Which biaxial strain in the (11-20) plane puts the effective hole mass of Ti2Pt2SiGe (R3m) at 0.739 mₑ, within 0.010 mₑ? Calculations with optB88-vdW in CP2K settle it. Geometries come from an earlier relaxation with PBEsol. Runs are only available at -1, 0, +1 and +2 %.

At 0 % the result is 0.719 mₑ. That is too low, and one run doesn't tell which way to go, so I tried −1 %: 0.768 mₑ. The target of 0.739 mₑ lies between the results for −1 % and 0 %, which are adjacent settings, yet neither is within the tolerance. 0 % comes closest at 0.719 mₑ. Linear interpolation puts the crossing near −0.4 %.